Task: among 8 crystals of space group Pmm2 that contain germanium, find one whose maximum zone-centre phonon frequency without LO shift is 358 cm⁻¹, within 10 cm⁻¹. The maximum zone-centre phonon frequency without LO shift comes from LDA calculations in CP2K 2026.2, done one at a time.

Previous calculations provide the mean nearest-neighbour distance for all candidates:

```
candidate  mean nearest-neighbour distance (Å)
Si7Ge                                   2.3364
ZrSiGe2                                 2.5257
GeSn2C                                  2.2033
SiGe2Pb                                 2.4762
Si2GeSn                                 2.4227
SiGe7                                   2.3967
GeSnTeSe                                2.7963
Si2GeC                                  2.0617
```

The search relies on a trend seen in earlier results for crystals of space group Pmm2 that contain germanium. Those with a larger mean nearest-neighbour distance mostly have a lower maximum zone-centre phonon frequency without LO shift. The first candidate is Si2GeSn. Its maximum zone-centre phonon frequency without LO shift comes out as 459 cm⁻¹. Since the value is too high, ZrSiGe2 is chosen next for its larger mean nearest-neighbour distance, 2.5257 Å. It gives 355 cm⁻¹. The result meets the target value 358 cm⁻¹. This crystal is the one sought, found after two runs.